The question is at which pressure the band gap of YAlInN3 (Imm2) reaches 2.088 eV, within 0.020 eV. This can be answered with calculations using r2SCAN in VASP 6.6.1. Runs can be set up at 0, 4, 8 and 16 GPa, but not at any setting other than these.

The first calculation is at 0 GPa and yields 1.852 eV.

At an end of the range, the first value was too low. There is nothing further out to try, so the search steps inward to 4 GPa, where the value is 1.980 eV.

Fitting a straight line to the last two runs gives roughly 7.4 GPa. Taking the nearest available setting, 8 GPa, the result is 2.096 eV.

That falls within the tolerance around the target, which ends the search.